**Finding the biaxial strain in the (0001) plane that gives KBiTe2 (R-3m) its wanted volume per atom**

The task: find the biaxial strain in the (0001) plane that gives KBiTe2 (R-3m) a volume per atom of 37.89 Å³, within 0.07 Å³. We use PBE in the unnamed plane-wave code. Only the settings -0.8, 0, +0.8 and +1.6 % are available for a run, and the search stays within them.

Starting at 0 %, we find 38.04 Å³. The current result is too high. Since stretching a crystal usually gives it more volume, the next run moves to -0.8 %, which gives 37.69 Å³. Since 37.89 Å³ falls between the results of the adjacent settings -0.8 % and 0 %, and both lie outside the tolerance, no setting succeeds. The nearest is 0 % with 38.04 Å³. A linear estimate puts the target at roughly -0.34 %.